**Setting the volume per atom of Cd2SeS (P3m1) by varying the strain along [0001] under uniaxial stress**

The question is which strain along [0001] under uniaxial stress gives Cd2SeS (P3m1) a volume per atom of 26.48 Å³, with a tolerance of 0.01 Å³. PBEsol calculations in VASP 6.6.1 settle it. The available settings are 0, +0.5, +1 and +1.5 %. No other setting can be run.

At +0.5 %, the first calculation gives 26.53 Å³. It is known that stretching a crystal usually gives it more volume. Because the current value is too high, the next run used 0 % and obtained 26.48 Å³. Since the result is within the tolerance, the search ends.